To find the share of Zn replaced by Mg at which Zn4Cd4Te5Se3 (Pm) attains a lattice parameter a of 7.640 Å, within 0.006 Å, we performed a series of r2SCAN calculations with VASP. Since runs are possible only at 0, 25, 50, 75 and 100 %, the answer is restricted to these values.

An initial calculation at 100 % yields 7.732 Å. With the first run at the edge of the range giving too high a value, the search could continue in one direction only, and the run at 75 % then gave 7.690 Å. A straight line through the last two results reaches the target at about 45 %. The nearest available setting is 50 %, which gives 7.657 Å. Although the change went the right way, it was too small, and the next calculation was therefore made further on, at 25 %. It yields 7.626 Å. Between the neighbouring settings 25 % and 50 % the result passes the target of 7.640 Å, yet neither setting gives a value within the tolerance, so the search concluded without a match. The nearer result belongs to 25 % (7.626 Å), and interpolating linearly suggests the target would be met at about 36 %.